**Si4Ge5Pb (I-4m2): biaxial strain in the (001) plane required for a given in-plane stress**

Task: find the biaxial strain in the (001) plane that brings the in-plane stress of Si4Ge5Pb (I-4m2) to 1.24 GPa (tolerance 0.30 GPa). Method: r2SCAN, program: the unnamed code. The calculations are restricted to the settings -2, -1, +1 and +2 %.

Starting at −1 % gives −1.44 GPa. The last result is too low, and more stretching needs more tensile stress. Accordingly, +2 % is tried next. It yields 2.60 GPa. A line through the last two points meets the target at about +1.0 %. The run at +1 %, the nearest setting, yields 1.36 GPa. With 1.36 GPa at +1 %, the condition is fulfilled after three runs.